Which of 15 crystals that contain lead has an effective hole mass of 0.548 mₑ, within 0.060 mₑ? To answer this, candidates are calculated one after another using PBEsol in SIESTA.

The candidates and their band gap, as obtained in earlier calculations, are tabulated below.

```
candidate	structure	band gap (eV)
ZnPb2O3	Immm	0.5
Zr2Pb3O7	I4/mmm	2.0
CdPbSe2	P3m1	0.9
CaZr2PbS6	Pmm2	0.5
HgPb2S3	P3m1	0.5
Hf2SnPb3O9	P3m1	2.9
Sc2SnPbO6	R3	2.2
Zr2ZnPbS6	Pmm2	1.2
Cs2Pb2I3Br3	Cmmm	1.3
LiPbBr3	cubic perovskite	1.4
Hf2SnPb3O9	P4/mmm	2.4
PbTiO3	P4mm	1.7
Pb5Te4S	I4/mmm	0.4
MgPb2SeS2	P-3m1	0.4
TaPb2BiO6	I4/m	1.4
```

The choice is guided by earlier results for crystals that contain lead, in which a larger band gap usually accompanies a larger effective hole mass.

1. Starting with Sc2SnPbO6 gives an effective hole mass of 2.402 mₑ.
2. Since the result is above the target, Pb5Te4S is chosen next for its smaller band gap of 0.4 eV. Its result is 0.113 mₑ.
3. The result lies below the target. The next choice, CdPbSe2, has a larger band gap of 0.9 eV and gives 0.602 mₑ.

That matches the target of 0.548 mₑ to within tolerance, so this crystal is the one sought, found after three runs.